W2SeO9 (P4/mmm): tuning the volume per atom through the pressure

For W2SeO9 (P4/mmm), the volume per atom depends on the pressure. The aim is a volume per atom of 13.766 Å³, within 0.030 Å³. We calculate it with MACE-MPA-0 in MACE 0.3.16. Only the settings 0, 1.5, 3 and 4.5 GPa can be computed. Values between them are not available.

We begin at 0 GPa. The result is 13.976 Å³.
So far the result is too high. It is known that pressure lowers the volume per atom. The search therefore moves to 1.5 GPa. The value there is 13.823 Å³.
Progress was made, but not enough. Moving further, to 3 GPa, we obtain 13.683 Å³.
The settings 1.5 GPa and 3 GPa are neighbours, and the target of 13.766 Å³ lies between their results. Neither result is within the tolerance. The closest is 1.5 GPa, with 13.823 Å³. A straight line between the two results reaches the target at about 2.1 GPa.